We want to find the strain along [001] under uniaxial stress at which BaAl4 (I4/mmm) has a transverse strain of −0.180 %, give or take 0.040 %. To find it, we run r2SCAN calculations in VASP 6.6.1. The available settings are limited to -1.5, -0.75, +0.75 and +1.5 %.

Our first try is at +1.5 %, which gives −0.406 %. Our current value is too low, and a crystal that is stretched in one direction usually shrinks across it. The search therefore moves to +0.75 %, which gives −0.207 %. This is close enough to the target, and no further runs are needed.